The task is to find the biaxial strain in the (10-10) plane at which NbSi2 (P6_222) has a volume per atom of 14.51 Å³, to within 0.07 Å³. Calculations with PBEsol, run in VASP 6.6.1, are used for this. The admissible settings are -1.5, 0, +1.5 and +3 %, and no values between them are computed.

A first calculation at 0 % gives 14.37 Å³.
Result so far: too low. Physical basis for the next step: stretching a crystal usually gives it more volume. Next setting: +1.5 %, giving 14.72 Å³.
Thus no setting qualifies. The target of 14.51 Å³ is bracketed by 0 % and +1.5 %, adjacent in the list of settings, and both fall outside the tolerance. Closest: 0 %, with 14.37 Å³. Linear interpolation between the two results: about +0.6 %.